Here is how I searched 10 crystals that contain lead for a minimum direct gap of 3.22 eV, to within 0.10 eV. Each candidate was calculated separately with PBE in the unnamed code. From earlier calculations, the volume per atom of each candidate is already known:

```
candidate   structure  volume per atom (Å³)
CdPbS2         I4/mcm                  23.2
SrHf2PbO6        Amm2                  14.5
SnPbTeS           R3m                  30.1
Pb5Se3S2         C2/m                  28.8
Be3PbO4         P-62c                  10.6
SrHf2PbO6        P4mm                  14.5
ZrTi2Pb3O9      P-3m1                  13.4
WPbO4          I4_1/a                  15.7
SrZr2PbO6       I-42m                  14.3
SrLa4PbO8        Amm2                  18.0
```

Earlier results for crystals that contain lead show that those with a larger volume per atom mostly have a smaller minimum direct gap, so I used that to guide my choice. For WPbO4, my first calculation, I got 3.50 eV. That was too high. I tried SrLa4PbO8 next, with a volume per atom of 18.0 Å³, which is larger, and found 3.25 eV. So this is the crystal I was looking for, and I stopped after two runs.